Out of 11 crystals that contain phosphorus, we want the one with a Young's modulus of 47.3 GPa within 7.0 GPa. The Young's modulus comes from PET-OMat-S calculations in UPET 0.3.1, done candidate by candidate.

The following table collects the volume per atom of the candidates from earlier calculations.

```
candidate,structure,volume per atom (Å³)
AlGa5SbP5,P3m1,22.226
Al4Sb2AsP,Fmm2,25.855
Al5GaSb2As3P,Pm,25.171
Ti3Mn3InP,Amm2,14.112
Al3SbPN,P3m1,19.395
Zn3Cd3P4,P-43m,21.521
In8As5P3,Amm2,28.409
Li4Zn4As3P,P-43m,17.216
B4Sb2AsP,Pm,15.418
Nb3AsP2,Fdd2,16.735
MgPbAsP,I2_12_12_1,28.603
```

Among crystals that contain phosphorus, a larger volume per atom mostly goes with a lower Young's modulus, according to earlier results. This tells us where to look first.

For Li4Zn4As3P, the first candidate, the Young's modulus is 118.9 GPa.

Too high. The next candidate is AlGa5SbP5, with a larger volume per atom of 22.226 Å³, and it gives 102.0 GPa.

To bring the value down we choose a larger volume per atom: Al4Sb2AsP has 25.855 Å³ and gives 87.0 GPa.

That is too high, so next we take a crystal with a larger volume per atom: MgPbAsP, whose volume per atom is 28.603 Å³. It gives 47.3 GPa.

That is within the tolerance, so this is the crystal we were looking for.